Finding the biaxial strain in the (0001) plane that gives La2O3 (P-3m1) a desired volume per atom

Suppose we need the volume per atom of La2O3 (P-3m1) to be 16.12 Å³, within 0.02 Å³. Calculations with PBEsol in VASP 6.6.1 tell us which biaxial strain in the (0001) plane achieves this. Calculations are available only at the following settings: -1.6, -0.8, 0, +0.8 and +1.6 %.

A first calculation at -0.8 % yields 15.85 Å³. With the result too low, we can rely on a simple physical fact: stretching a crystal usually gives it more volume. The setting that this suggests next is 0 %, and it gives 15.94 Å³. A linear estimate from the last two points puts the target near +1.60 %, so we run at +1.6 %, the closest setting, and obtain 16.11 Å³. The result lies within the tolerance of the target value, so no further runs are needed.